## Selecting from crystals of space group Imm2 that contain phosphorus by formation energy

Task: find which of 16 crystals of space group Imm2 that contain phosphorus had a formation energy of -0.764 eV/atom, within 0.030 eV/atom. The formation energy was calculated with PBE in GPAW, one candidate at a time.

Known from previous calculations, the volume per atom of the candidates was as follows.

| candidate | volume per atom (Å³) |
|---|---|
| TaVAsP | 15.675 |
| HfMoP2 | 16.219 |
| NbVAsP | 15.665 |
| HfVAsP | 16.885 |
| TaNbAsP | 16.807 |
| Al3PN2 | 13.406 |
| In5As2P3 | 27.491 |
| Al2InAsP2 | 23.392 |
| Zn3Ge3P4F4 | 19.261 |
| Al2BAsP2 | 18.412 |
| VMoP2 | 13.997 |
| Al2GaAsP2 | 21.891 |
| In3AsP2 | 27.272 |
| In5SbAs2P2 | 29.299 |
| HfVP2 | 15.911 |
| Al2In6Sb2As5P | 29.069 |

Guide for the choice: in earlier results for crystals of space group Imm2 that contain phosphorus, those with a larger volume per atom mostly also had a higher formation energy. Run 1 was on HfMoP2. The formation energy came to -0.939 eV/atom. Too low, so a crystal with a larger volume per atom was taken next: Zn3Ge3P4F4 (volume per atom 19.261 Å³). It gave -0.721 eV/atom. A straight line through the last two results put the target at a volume per atom of about 18.661 Å³. Of those left, Al2BAsP2 came nearest (18.412 Å³) and gave -0.357 eV/atom. Contrary to the guide, Al2BAsP2 gave a result further from the target, which showed that the volume per atom was not all that counted. Search continued. Since the value was too high, the next candidate needed a smaller volume per atom. TaNbAsP, at 16.807 Å³, was run and gave -0.801 eV/atom. A linear estimate gave a volume per atom of about 16.941 Å³ for the target. Among the remaining crystals, HfVAsP (16.885 Å³) came nearest. It gave -0.749 eV/atom. That matched the target of -0.764 eV/atom within the tolerance, and the search among crystals stopped here.